Calculations with PBE in GPAW 26.7.0, made for one candidate at a time, are used to identify which of 14 films that contain tungsten has an ionisation energy of 6.603 eV, within 0.200 eV.

Earlier calculations give the band gap of each candidate, as listed below.

\begin{tabular}{lrrr}
\hline
candidate & crystal structure & film & band gap (eV) \\
\hline
ZrWN2O2(010) & Pc & 10.2 Å & 2.11 \\
AlWN2(11-20) & P3m1 & 6.0 Å & 0.33 \\
WO3(100) & P4/ncc & 5.3 Å & 2.54 \\
La2WO6(11-20) & R-3 & 12.8 Å & 3.04 \\
ZnWO4(001) & P2/c & 5.0 Å & 3.83 \\
WSBr(001) & F-43m & 10.1 Å & 0.69 \\
CaWO4(001) & I4\_1/a & 5.8 Å & 4.23 \\
TiWO4(001) & P2/c & 4.9 Å & 0.95 \\
NiWO4(001) & P2/c & 9.9 Å & 0.67 \\
HfWO4(100) & P2\_1 & 5.0 Å & 0.32 \\
Hf3W2O10(001) & – & 8 Å, W at the surface & 0.35 \\
BaWO4(001) & I4\_1/a & 9.7 Å & 4.48 \\
Sr2ZnWO6(010) & P2\_1/c & 11.4 Å & 2.18 \\
TiWO5(100) & Pmn2\_1 & 9.5 Å & 1.17 \\
\hline
\end{tabular}

Among films that contain tungsten, a larger band gap has mostly gone with a higher ionisation energy in earlier results. The choice of candidate follows this. As a starting point, ZrWN2O2(010) is calculated, giving an ionisation energy of 7.084 eV. This is too high, so a crystal with a smaller band gap comes next: TiWO5(100), whose band gap is 1.17 eV. It gives 6.564 eV. That crystal meets the target of 6.603 eV, and the search stops here.